### Finding the right biaxial strain in the (001) plane for the volume per atom of BaHgPb (C2/m)

This search looks for the biaxial strain in the (001) plane that gives BaHgPb (C2/m) a volume per atom of 36.32 Å³, within 0.10 Å³. Each run is a calculation with PBE in CP2K 2026.2. The calculations could be run only at 0, +1.5, +3 and +4.5 %.

We start at +4.5 %. The result is 37.15 Å³.

The value stands too high at this point. Because stretching a crystal usually gives it more volume, the right move is clear. The search goes to +3 %. There it finds 36.35 Å³.

The value falls within the tolerance. With two runs, the search is complete.